Our aim is to tune the pressure until the change in volume per atom of Si2GeO6 (C222) equals -4.907 % within 0.200 %, with every step computed using PBE in GPAW 26.7.0. The calculations, however, can only be carried out at 2, 4, 6 and 8 GPa, and at no other settings.

The first run, at 8 GPa, gives -6.596 %.

The first run already used a setting at one end of the available range, and its value came out too low. Only settings on one side of it are therefore left to try, so the search moves on to 6 GPa, which gives -5.006 %.

The result is close enough to the target value of -4.907 % to fall within the tolerance, and the search is complete after two runs.